Using mBEEF in VASP, we determined the biaxial strain in the (0001) plane required for the band gap of ZnS (P6_3mc) to equal 2.77 eV within 0.02 eV. The crystal structures used in these calculations had previously been relaxed with PBEsol. Runs are available at 0, +1.2, +2.4 and +3.6 % and at no other settings.

The first run was performed at 0 % and gave 3.13 eV.

An extreme setting was used for the first run, and its value exceeded the target. The remaining candidates therefore all lay to one side of it. Moving to +2.4 % gave 2.90 eV.

The last two results, joined by a straight line, point to about +3.8 %. A calculation at the nearest available setting, +3.6 %, gave 2.76 eV.

The result is within the tolerance, and no further runs were needed. In total the search took three runs.